At which pressure does Hf2WSiO8 (Pm) have a lattice parameter c of 9.3579 Å, to within 0.0030 Å? We address this with PET-OMAD-S calculations in UPET. Calculations could be carried out at 0, 1.5, 3 and 4.5 GPa and at no other settings.

At 1.5 GPa, the calculation yields 9.3790 Å.

The result so far is too high. It is known that pressure usually shortens the lattice parameters. The next run therefore uses 4.5 GPa. It gives 9.3395 Å.

The last two runs suggest, on a straight line, a setting of about 3.1 GPa. The closest available choice is 3 GPa, which gives 9.3591 Å.

This value meets the target of 9.3579 Å within the tolerance. The search is complete.